In this search, the setting that changes is the biaxial strain in the (11-20) plane, and the goal is a volume per atom of 26.320 Å³ for PbSnS2 (R-3m), within 0.020 Å³. All runs use PET-OMat-S in UPET 0.3.1. Only the following settings can be computed: 0, +0.5, +1 and +1.5 %.

A first calculation at 0 % yields 26.001 Å³. It is known that stretching a crystal usually gives it more volume. Because the result obtained so far is too low, the next run uses +0.5 %, and it yields 26.156 Å³. If the result changed in a straight line, the target would lie at about +1.03 %. The run at +1 %, the nearest available setting, gives 26.307 Å³. The target of 26.320 Å³ has now been reached closely enough, and the search finishes after three runs.